# Finding the biaxial strain in the (0001) plane that gives SiO2 (P6_422) a chosen volume per atom

The question here is which biaxial strain in the (0001) plane brings the volume per atom of SiO2 (P6_422) to 13.788 Å³, with a tolerance of 0.020 Å³. The runs were done with PET-MAD-S 1.6 in UPET 0.3.1. Runs are possible only at the following settings: -1.6, -0.8, 0, +0.8 and +1.6 %.

We start at 0 % and obtain 13.671 Å³. Our value is too low. It is known that stretching a crystal usually gives it more volume. Following that, we try +1.6 % and obtain 13.838 Å³.

A straight line through the two latest results hits the target at about +1.12 %. The closest setting is +0.8 %, with a result of 13.757 Å³. The search stops without a setting that hits 13.788 Å³ within the tolerance. The results for the neighbouring settings +0.8 % and +1.6 % bracket the target, and +0.8 % is the closer of the two, at 13.757 Å³. A linear estimate places the target at roughly +1.11 %.